Which of these 8 sheets that contain bismuth has an electron affinity of 4.72 eV, within 0.03 eV? Each candidate is calculated in turn, with r2SCAN+D3(BJ) in GPAW. Before these calculations, the structures were relaxed with PBE+D3(BJ).

We start from known values. Earlier calculations give the following band gap for the candidates:

| candidate | form | band gap (eV) |
|---|---|---|
| CaBiS2F | single layer | 1.0 |
| Bi3SbTe6 | single layer | 1.2 |
| Bi2Te2Se | single layer | 1.2 |
| BiI3 | 3 layers | 2.7 |
| BiSbTeSe2 | turned 180°, Se over Sb | 0.8 |
| Bi2Se3 | 2 layers | 0.7 |
| Bi2TeSe2 | 3 layers | 0.9 |
| Bi2Te3 | 2 layers | 0.8 |

Earlier results for sheets that contain bismuth show a trend. Those with a larger band gap mostly have a smaller electron affinity. This guides the choice.

Start with Bi2Se3. Result: 5.03 eV. Too high. Next comes a crystal with a larger band gap, Bi3SbTe6 (1.2 eV). Result: 4.18 eV. The last two results define a straight line. It meets the target near a band gap of 0.9 eV. Closest left: Bi2TeSe2, at 0.9 eV, giving 4.73 eV. That is close enough to 4.72 eV. This crystal is the answer.